## Screening crystals that contain magnesium for a target volume per atom

This memo tracks a search over 11 crystals that contain magnesium. Target volume per atom: 28.769 Å³, within 0.600 Å³. Runs use LDA in SIESTA 5.4.2, one crystal at a time. The mean atomic mass of each candidate is already known:

```
candidate            mean atomic mass (u)
Mg2SeS (P3m1)                          40
MgSnPb4Se4S2 (P2/m)                   113
Ba2MgWO6 (Fm-3m)                       58
Mg2SnPBr3 (P4/mmm)                     63
MgSe2 (I4/mmm)                         61
MgSnI2O2 (Pmm2)                        71
Mg2ZnBeTe4 (R3m)                       79
MgPbS2 (R-3m)                          74
CaMgF4 (P4/mmm)                        23
CaMg3Se4 (Pm-3m)                       54
RbMgBO3 (P6_3/mmc)                     28
```

For crystals that contain magnesium, earlier results show a trend: those with a higher mean atomic mass mostly have a larger volume per atom. The search uses this.

Run 1 is Mg2SeS. The volume per atom comes out at 24.105 Å³.

Too low. We choose MgSe2, with a higher mean atomic mass of 61 u. It gives 20.607 Å³.

For MgSe2 the result moved away from the target. The mean atomic mass is a rough guide only. We continue. Since the result falls short, the next pick has a higher mean atomic mass: Mg2ZnBeTe4 at 79 u, yielding 28.625 Å³.

This crystal fits the target 28.769 Å³. The search ends here, after three runs.